The aim is to find the strain along [010] under uniaxial stress that brings the effective hole mass of Si2CO6 (C2) to 2.520 mₑ, within 0.020 mₑ. Each run is a PBE calculation in GPAW. Structural relaxation was done beforehand, with LDA. For reference, the available settings are -2.4, -1.2, 0, +1.2 and +2.4 %, and no others.

At 0 %, the first calculation yields 2.659 mₑ.

This is too high. One run does not show which way to go, so a second run is made at -1.2 %. It gives 2.784 mₑ.

A linear estimate based on the two most recent runs points to about +1.3 %. Running at the nearest setting, +1.2 %, gives 2.569 mₑ.

That was a step in the right direction, though too short. At +2.4 %, further along, the result is 2.509 mₑ.

This falls within the tolerance, so the search is complete.

For reference, interpolating the results gives about +2.18 % as the setting for exactly 2.520 mₑ.

The following table gathers these runs in the sequence in which they were performed.

| strain (%) | hole mass (mₑ) |
|---|---|
| 0 | 2.659 |
| -1.2 | 2.784 |
| 1.2 | 2.569 |
| 2.4 | 2.509 |